# Crystals that contain iron with a given maximum atomic spin moment

Target: a maximum atomic spin moment of 2.3 μB (within 0.1 μB) among 15 crystals that contain iron. Candidates are calculated one at a time with WC using GPAW.

Earlier calculations provide the volume per atom for all candidates, as shown here.

| candidate | structure | volume per atom (Å³) |
|---|---|---|
| Fe6SiSn | R-3m | 11.877 |
| LiFeH4 | Cmmm | 7.327 |
| GaFe3 | Cu3Au type | 11.861 |
| Fe6SiGeSn | P-6 | 12.745 |
| FeF2 | P4_2/mnm | 11.946 |
| FeRh | CsCl type | 13.222 |
| FeCo | CsCl type | 11.112 |
| Fe3Ni | Cu3Au type | 10.700 |
| Fe3Ge | Cu3Au type | 11.680 |
| FeNi | CsCl type | 11.205 |
| FeNiPdPt | Pmmm | 13.194 |
| Fe4Co2SiGe | P-4m2 | 11.030 |
| FePt | CsCl type | 13.845 |
| FeB2 | P6/mmm | 7.152 |
| FePd | CsCl type | 13.665 |

Earlier results for crystals that contain iron show that those with a larger volume per atom mostly have a larger maximum atomic spin moment. This trend guides the choice of candidates, and it applies only to crystals that contain iron.

1. First candidate: Fe3Ge, giving 2.1 μB.
2. This is too low, so a crystal with a larger volume per atom is next: FeF2, with 11.946 Å³. It gives 3.5 μB.
3. Above target, so a smaller volume per atom is needed. GaFe3, at 11.861 Å³, gives 2.3 μB.

The search stops here, since this crystal meets the target. Total: three runs.